At which pressure does the elastic constant C12 of Al (fcc) come to 81.95 GPa, within 2.00 GPa? This question is answered here with PBEsol calculations in Quantum ESPRESSO. Only the settings 0, 3, 6 and 12 GPa were available for the runs.

The first run, at 0 GPa, gives 63.52 GPa. A value below the target was obtained in the first run, which used a setting at one end of the range. The search is therefore continued on the one remaining side, with 3 GPa. The result is 73.60 GPa.

Drawing a straight line through the last two results, the target would be reached at about 5.5 GPa. The closest setting available is 6 GPa, and it gives 83.18 GPa. This meets the target of 81.95 GPa within the tolerance, which brought the search to an end.